Target: a cohesive energy of 4.617 eV/atom, within 0.040 eV/atom. Candidates: 13 crystals that contain boron. Method: AFQMC in the unnamed code, one candidate per run. The calculations were performed on structures previously relaxed with r2SCAN. For all candidates the mean atomic mass is available in advance:

| candidate | structure | mean atomic mass (u) |
|---|---|---|
| B2AsP | Cm | 31.9 |
| BAs | wurtzite | 42.9 |
| AlInBP3 | Cm | 40.9 |
| BSb | wurtzite | 66.3 |
| BP | wurtzite | 20.9 |
| AlInBAs3 | Cm | 62.9 |
| BAs | zinc blende | 42.9 |
| B3Sb2P | Cmc2_1 | 51.2 |
| B4AsP3 | Cm | 26.4 |
| LiBS2 | I-42d | 20.5 |
| AgSiBO4 | I-4 | 30.1 |
| B6SbP5 | P31m | 28.5 |
| AgGeBO4 | I-4 | 36.5 |

In earlier results for crystals that contain boron, mean atomic mass and cohesive energy mostly change in opposite directions. Candidates are chosen accordingly. For AgSiBO4, the first candidate, the calculated cohesive energy is 5.787 eV/atom. Too high. Moving to a higher mean atomic mass, the next run is AlInBAs3 (mean atomic mass 62.9 u), with a result of 3.723 eV/atom. A linear estimate from the last two results gives a mean atomic mass of roughly 48.7 u. The closest remaining candidate is B3Sb2P (51.2 u), with a result of 4.468 eV/atom. The result falls short of the target. The next candidate has a lower mean atomic mass: BAs (zinc blende) (42.9 u), which gives 4.627 eV/atom. This meets the target of 4.617 eV/atom, so the search ends with this crystal after four runs.